Runs at different values of the pressure were performed with PBEsol in VASP 6.6.1 in order to bring the elastic constant C44 of TiNi2Sn (Heusler) to 83.7 GPa, within 0.8 GPa. The settings accessible to the calculations are restricted to 0, 2, 4, 6 and 8 GPa.

At 0 GPa, a value of 79.2 GPa is obtained.

A value that was too low was obtained at the extreme setting used first, so that only one side of the range was left to be searched. The calculation with 4 GPa gave 87.7 GPa.

The straight line through the two latest values crosses the target at roughly 2.1 GPa. Accordingly, 2 GPa is chosen as the nearest available setting, and 83.8 GPa is obtained.

Since the deviation from 83.7 GPa is within the tolerance, this setting was accepted and the search was terminated after three runs.